Here 9 point defects in crystals that contain silicon are screened for a maximum gap near the Fermi level of 2.095 eV, within 0.080 eV. The maximum gap near the Fermi level of each candidate is computed separately with PBEsol in Quantum ESPRESSO.

Earlier calculations give the distance to the site's neighbours of every candidate. These values are collected in the table below.

| candidate | crystal structure | defect | mean distance to neighbours (Å) |
|---|---|---|---|
| Mg2SiSnN4 | I-4 | 25% S | 2.29 |
| Zn2SiO4 | I-42d | In-doped, cell of 28 atoms | 2.03 |
| Si3Ge7 | Imm2 | Sb-doped, cell of 30 atoms | 2.63 |
| SiC | wurtzite | N-doped, cell of 48 atoms | 1.91 |
| Si3Ge3N8 | P-6 | 6.25% O | 1.92 |
| TiSi2GeO8 | Pm | Ga-doped, cell of 48 atoms | 1.94 |
| Si3N4 | P6_3/m | 3.12% O | 1.80 |
| SiSn3O8 | Cmmm | Cl-doped, cell of 24 atoms | 2.39 |
| SiGeSn2O8 | Cmmm | Sb-doped, cell of 48 atoms | 2.05 |

For point defects in crystals that contain silicon, earlier results link distance to the site's neighbours and maximum gap near the Fermi level. Those with a larger distance to the site's neighbours mostly have a smaller maximum gap near the Fermi level. This relation guides the choice.

The search starts with Mg2SiSnN4 with 25% S, which gives 0.873 eV. Being below the target, this calls for a candidate with a smaller distance to the site's neighbours. In-doped Zn2SiO4, at 2.03 Å, gives 2.147 eV. With this result, the target of 2.095 eV is met within the tolerance. The crystal sought has thus been found.